## Searching crystals of space group P4/mmm for a target mean nearest-neighbour distance

The aim is to find, among 12 crystals of space group P4/mmm, one with a mean nearest-neighbour distance of 2.016 Å to within 0.010 Å. I compute the mean nearest-neighbour distance for one candidate at a time using PBE in CP2K.

I use the known mean atomic mass of the candidates, given below, to guide the search.

| candidate | mean atomic mass (u) |
|---|---|
| Ba2TaSnO6 | 67 |
| TiPbTeO2 | 83 |
| NbAl6W | 55 |
| ZrNbCN | 53 |
| Sr2TaBiO6 | 66 |
| HfTiN2 | 64 |
| BaCaZr2O6 | 46 |
| Al3InN4 | 31 |
| ScNbSn2O6 | 47 |
| TiTaC2 | 63 |
| Ba2NbBiO6 | 67 |
| Ca2TiGeO6 | 30 |

Among crystals of space group P4/mmm, a higher mean atomic mass has mostly gone with a larger mean nearest-neighbour distance in earlier results, and I rely on this to choose among the candidates. The first candidate is ScNbSn2O6, for which I obtain 2.153 Å. Since the value is too high, the next candidate should have a lower mean atomic mass. I take Al3InN4 (31 u), which yields 2.010 Å. I therefore take this crystal as the one I was looking for, since its result meets the target within the tolerance. In total I made two runs.